Among 13 crystals of three elements, one is sought whose effective hole mass equals 0.255 mₑ within 0.030 mₑ. Each candidate is calculated in turn with AM05 in ABINIT.

From earlier calculations, the band gap is known for every candidate. The values are shown below.

```
candidate	structure	band gap (eV)
GaAlN2	P3m1	2.850
BaNaF3	cubic perovskite	6.124
Sr2SeS	P4/mmm	2.247
SrMgO2	P4/mmm	1.891
SrCaO2	R-3m	3.344
TaIrGe	half-Heusler	0.893
TaIrSi	half-Heusler	0.733
ScAgSe2	P-3m1	0.439
HfSiC2	P3m1	1.196
TaIrSn	half-Heusler	0.938
Al3AsP2	Imm2	1.412
Li2P2C	I4/mmm	0.951
Li2CN2	I4/mmm	3.849
```

The choice is guided by earlier results for crystals of three elements, in which a larger band gap was mostly accompanied by a larger effective hole mass.

The first calculation is made for Li2P2C and yields 0.312 mₑ. The value exceeds the target. The next choice is TaIrSi, which has a smaller band gap of 0.733 eV, and the calculation gives 0.682 mₑ. Here the rule of thumb fails: TaIrSi moves the result away from the target. The band gap alone cannot predict the outcome, so the search proceeds. Since the result is above the target, a crystal with a smaller band gap is chosen next. This is ScAgSe2, whose band gap is 0.439 eV, and its result is 0.240 mₑ. That result is within the tolerance, so this is the crystal that was sought.